The maximum gap near the Fermi level of GaS (R-3m) is to be brought to 2.088 eV, within 0.010 eV, by varying the share of Ga replaced by Al. Each run is an r2SCAN+rVV10 calculation in VASP. Relaxation of the structures was done first, with HSE06+D3. The accessible settings are limited to 0, 7.14, 12.5 and 25 %.

Starting at 12.5 %, the result is 2.060 eV. The value is below the target, but one run cannot show the direction. At 0 % the result is 2.093 eV. The target 2.088 eV is met within the tolerance, and the search ends.